Question: which of the 11 crystals of four elements reaches an effective electron mass of 0.28 mₑ, within 0.03 mₑ? It is answered by calculating one candidate at a time with r2SCAN in GPAW 26.7.0.

Earlier calculations give the following values of minimum direct gap for the candidates.

```
candidate     structure  minimum direct gap (eV)
MgWPb2O6          Fm-3m                      3.1
ZnCd2HgTe4         P3m1                      0.7
Mg3Zn2CdTe6          Pm                      1.8
HfSiSn2O8          Pmmm                      2.4
Zr2SiSnO8          Pmmm                      2.2
Cs2AgSbBr6        Fm-3m                      2.2
CaTiSO2          P4/mmm                      1.6
Ti2SnPbO6          Amm2                      1.8
Cd5PbSe3S3         P3m1                      1.3
AlGaAg2S4           I-4                      2.0
MgSiSbAs     I2_12_12_1                      1.0
```

Earlier results for crystals of four elements show that those with a larger minimum direct gap mostly have a larger effective electron mass. This guides the choice of the next candidate.

1. The search begins with MgWPb2O6, which gives 1.01 mₑ.
2. Too high. Next is CaTiSO2, chosen for its smaller minimum direct gap of 1.6 eV, and it gives 0.49 mₑ.
3. Next comes MgSiSbAs, whose minimum direct gap of 1.0 eV is nearest to 1.0 eV, where a straight line through the last two results reaches the target. It gives 0.20 mₑ.
4. By a linear estimate from the last two results, the target lies at a minimum direct gap near 1.2 eV. Closest among the rest is Cd5PbSe3S3, at 1.3 eV, which gives 0.25 mₑ.

Since this result meets the target within the tolerance, this crystal is the answer.